## Dependence of the mean nearest-neighbour distance of AlIn3Sb2P2 (Amm2) on strain along [100] under uniaxial stress

Aim: to find the strain along [100] under uniaxial stress at which the mean nearest-neighbour distance of AlIn3Sb2P2 (Amm2) reaches 2.5649 Å, within 0.0007 Å. Method: r2SCAN calculations in VASP. Calculations can be carried out at the following settings only: -2, -1, 0, +1 and +2 %.

An initial run at 0 % returns 2.5720 Å. At this stage the result is too high, and stretching a crystal usually moves its atoms apart. Setting -1 % is therefore run next. It gives 2.5682 Å. On a linear estimate the target lies at about -1.9 %. Of the settings available, -2 % is nearest. It gives 2.5645 Å. This is within the tolerance, and the search ends.